Control of the volume per atom of TiNbV2O8 (Cmm2) by strain along [001] under uniaxial stress

This search seeks the strain along [001] under uniaxial stress at which the volume per atom of TiNbV2O8 (Cmm2) equals 10.39 Å³ within 0.01 Å³, computed with PBEsol in VASP. Calculations are available only at -3, -2, -1 and 0 %.

Starting at -2 % gives 10.31 Å³.

With the value too low, the next step follows from physics: stretching a crystal usually gives it more volume. Hence 0 %, giving 10.39 Å³. After two runs, the result at 0 %, 10.39 Å³, matches the target.